**Adjustment of the density of TiW3C2N2 (P3m1) by variation of strain along [1-100] under uniaxial stress**

The target is a density of 13.260 g/cm³ ± 0.008 g/cm³ for TiW3C2N2 (P3m1). The strain along [1-100] under uniaxial stress is varied, and each setting is evaluated with PBEsol in VASP. Calculations are available only at -0.8, 0, +0.8 and +1.6 %.

At 0 %, the first calculation yielded 13.375 g/cm³. Because stretching a crystal usually lowers its density, a result that is too high indicates on which side the next setting lies. +0.8 % was therefore run, giving 13.319 g/cm³. Joining the last two results by a straight line puts the target at roughly +1.64 %. At +1.6 %, the nearest available setting, the result was 13.261 g/cm³. This is within the tolerance of the target, and the search was ended after three runs.

All runs described above are listed in the following table in the order in which they were carried out.

```
strain (%)	density (g/cm³)
0	13.375
0.8	13.319
1.6	13.261
```